# Searching single layers for a target electron affinity

Here the question is which of 9 single layers gives an electron affinity of 5.26 eV. A deviation of 0.10 eV is allowed. The electron affinity is calculated candidate by candidate, using optB88-vdW in SIESTA. We start from known values. Earlier calculations give the band gap of all candidates, listed here.

```
candidate  band gap (eV)
CaCdH4O4            3.09
CaHgH4O4            2.15
Zr2HfSe6            0.65
HfSe2               0.74
MoO3                1.49
ZrHfP2ICl           1.16
SbBr3               2.51
ZrSnO4              2.28
HfSn2Se6            0.22
```

For single layers, earlier results link two properties. When the band gap is larger, the electron affinity is mostly smaller. The search follows this trend. The first calculation is for SbBr3. It gives an electron affinity of 4.35 eV. The result is below the target. A crystal with a smaller band gap is needed. CaHgH4O4 has a band gap of 2.15 eV, and it gives 2.54 eV. This step went the wrong way. CaHgH4O4 was chosen for its band gap, but the result moved away. The band gap alone does not decide. The search continues. With the last result too low, Zr2HfSe6 follows (band gap 0.65 eV, which is smaller), and it gives 5.32 eV. That is close enough to 5.26 eV. So this crystal is the answer. It took three runs.